Picking a crystal by its maximum atomic spin moment among crystals that contain chromium

We are looking among 10 crystals that contain chromium for one with a maximum atomic spin moment of 3.1 μB, give or take 0.1 μB. Each candidate is calculated separately with PBE+U in VASP. Earlier calculations give the volume per atom of each candidate. The table below lists them.

```
candidate     structure  volume per atom (Å³)
CrAg5F8            R-3m                 17.27
CrPb3O4F         I4/mcm                 15.89
K4Cr2NiO6          C2/m                 18.06
Na5Cr5Fe2O12         C2                 10.63
RbCrHgF6           Imma                 16.94
Rb6TiCrO7            Pc                 21.84
Ti4Cr2O11          C2/m                 12.02
Sr2CrSO6           I4/m                 11.57
Ba2CrOF6             Cc                 15.68
VCrFeO6          P4_2nm                 10.23
```

The choice follows a trend seen for crystals that contain chromium. Earlier results show that a larger volume per atom mostly comes with a smaller maximum atomic spin moment.

The first candidate is RbCrHgF6, and its maximum atomic spin moment comes out as 2.9 μB.

Too low, which points to a smaller volume per atom. CrPb3O4F, at 15.89 Å³, gives 2.9 μB.

The result falls short, so we pick Ba2CrOF6, whose volume per atom is smaller at 15.68 Å³. We get 2.3 μB.

That run for Ba2CrOF6 moved away from the target. Volume per atom does not settle it by itself, and we carry on. Since that is too low, we choose Sr2CrSO6, with a smaller volume per atom of 11.57 Å³, and obtain 3.7 μB.

Fit a straight line to the last two results and the target falls at a volume per atom of roughly 13.33 Å³. We take Ti4Cr2O11, with 12.02 Å³, and get 3.1 μB.

That matches the target 3.1 μB within the tolerance, so this is the crystal we wanted.